Among 10 crystals that contain indium, a crystal is sought whose transverse speed of sound equals 2.80 km/s to within 0.03 km/s. Candidates are calculated one after the other with PBE+D3(BJ) in CP2K 2026.2.

The table below gives, for each candidate, the mean nearest-neighbour distance from earlier calculations.

```json
[
  {"candidate": "AlGaIn2Sb4 (I-42m)", "mean nearest-neighbour distance (Å)": 2.723},
  {"candidate": "InAlN2 (P-4m2)", "mean nearest-neighbour distance (Å)": 1.982},
  {"candidate": "In3SbP2 (Imm2)", "mean nearest-neighbour distance (Å)": 2.604},
  {"candidate": "Ga2In2Sb3As (R3m)", "mean nearest-neighbour distance (Å)": 2.665},
  {"candidate": "InN (wurtzite)", "mean nearest-neighbour distance (Å)": 2.178},
  {"candidate": "Ca2LiIn (Heusler)", "mean nearest-neighbour distance (Å)": 3.297},
  {"candidate": "AlInSbP (P3m1)", "mean nearest-neighbour distance (Å)": 2.493},
  {"candidate": "AlIn2As3 (P3m1)", "mean nearest-neighbour distance (Å)": 2.548},
  {"candidate": "In4AsP3 (P-43m)", "mean nearest-neighbour distance (Å)": 2.576},
  {"candidate": "InP (wurtzite)", "mean nearest-neighbour distance (Å)": 2.557}
]
```

In earlier results for crystals that contain indium, the mean nearest-neighbour distance and the transverse speed of sound mostly move in opposite directions: a larger mean nearest-neighbour distance goes with a lower transverse speed of sound. This is used to select candidates.

The search begins with AlGaIn2Sb4, which gives 2.07 km/s. Since the value is too low, a candidate with a smaller mean nearest-neighbour distance follows, namely InN with 2.178 Å. The calculation gives 2.78 km/s. The search is complete, since this crystal meets the target, 2.80 km/s.